Finding a target formation energy among crystals that contain hafnium

Which of 13 crystals that contain hafnium has a formation energy of -1.363 eV/atom, within 0.100 eV/atom? I calculated the formation energy with r2SCAN in VASP, one candidate at a time. For each candidate, the volume per atom is already known from earlier calculations. I collect these values in the following table.

```
candidate   structure  volume per atom (Å³)
HfTiSi3Ge          Cm                  15.6
KYHf2O6        P4/mmm                  13.3
Hf2NiPtGe2      P-4m2                  17.8
HfTiTe4          Cmmm                  30.6
Hf5C4N           R-3m                  12.3
La2HfTiO7        Imma                  13.5
Zr4HfN5          R-3m                  12.0
HfTiNbN3        P-3m1                  10.6
Cs2HfPCl        P-6m2                  40.0
HfGeN2O          I4mm                  15.2
ZrHf2NbO8        C2/m                  12.4
Ca2HfO4        I4/mmm                  14.1
Hf3Ge3N8           C2                  12.4
```

For crystals that contain hafnium, earlier results indicate that a larger volume per atom mostly goes with a higher formation energy, and I chose the candidates with this in mind.

A first run for Hf2NiPtGe2 gives -0.935 eV/atom. The result lies above the target, so the next candidate was HfGeN2O, with a smaller volume per atom of 15.2 Å³. Its result is -1.351 eV/atom. I therefore take this crystal as the answer to the search, after two runs in total.